Which of 12 crystals of two elements has an elastic constant C13 of 115.31 GPa? A deviation of up to 5.00 GPa is accepted. The elastic constant C13 is computed with PBE in VASP 6.6.1, for one crystal after another.

For each candidate, the volume per atom is already known from earlier calculations. The table shows these values.

| candidate | structure | volume per atom (Å³) |
|---|---|---|
| Si3Ge | R3m | 21.15 |
| VNi2 | I4/mmm | 11.65 |
| ZnO | P6_3mc | 12.40 |
| FeCu3 | P4/mmm | 11.96 |
| NiCu | P4/mmm | 11.35 |
| HfS | WC type | 17.17 |
| Hf8O13 | R-3 | 14.15 |
| InP | wurtzite | 26.44 |
| TaN | P-62m | 11.55 |
| SnO2 | R32 | 26.99 |
| AlSb | wurtzite | 30.24 |
| InAg3 | P-6m2 | 19.52 |

The choice of candidates is guided by earlier results for crystals of two elements. In these, the elastic constant C13 is mostly lower when the volume per atom is larger. The search begins with ZnO, which gives an elastic constant C13 of 89.03 GPa. Since the value is too low, the next crystal needs a smaller volume per atom. NiCu has a volume per atom of 11.35 Å³. Its calculated value is 144.48 GPa. The value exceeds the target. A crystal with a larger volume per atom is chosen next: VNi2, at 11.65 Å³. It gives 141.07 GPa. This result is too high. The next candidate therefore has a larger volume per atom. It is FeCu3, with a volume per atom of 11.96 Å³. Its result is 117.72 GPa. The sought crystal has been found. No further candidates are checked.